### Memo: which of the films that contain tin meets the wanted surface energy

I am looking for a crystal among 10 films that contain tin whose surface energy is 1.07 J/m², give or take 0.03 J/m². Each candidate is calculated separately with MACE-MPA-0 in MACE. From earlier calculations I already have the mean nearest-neighbour distance of every candidate. They are listed here.

| candidate | crystal structure | film | mean nearest-neighbour distance (Å) |
|---|---|---|---|
| Cu2SnS3(010) | Cc | 5.7 Å | 2.287 |
| Ge3Sn2Te4Se(11-20) | R3m | 6.4 Å | 2.738 |
| NiIrSn4(101) | P4/mmm | 14.5 Å | 2.712 |
| Ni2AuSn(001) | Cmcm | 8.6 Å | 2.624 |
| Mn3Sn(0001) | P6_3/mmc | 8.5 Å | 2.623 |
| Cu3AuSn4(10-10) | P-3m1 | 3.7 Å | 2.618 |
| CuAuSn8(010) | C222 | 11.7 Å | 2.791 |
| Sn3TeSeS(11-20) | P3m1 | 6.4 Å | 2.727 |
| SnS(110) | Pnma | 5.7 Å | 2.522 |
| CaSnO3(11-20) | R-3 | 5.5 Å | 2.084 |

Earlier results for films that contain tin show that those with a larger mean nearest-neighbour distance mostly have a lower surface energy. This relation guides the choice among the candidates. Starting with Cu3AuSn4(10-10), I obtain a surface energy of 0.50 J/m². The value lies below the target, which points to a smaller mean nearest-neighbour distance. The next candidate is Cu2SnS3(010), with 2.287 Å, and it yields 0.40 J/m². Contrary to the rule, Cu2SnS3(010) ends up further from the target. Mean nearest-neighbour distance does not decide everything, and the search goes on. Since the result is below the target, I picked a crystal with a smaller mean nearest-neighbour distance: CaSnO3(11-20), at 2.084 Å. It gives 1.07 J/m². That matches the target of 1.07 J/m², and the search ends after three runs.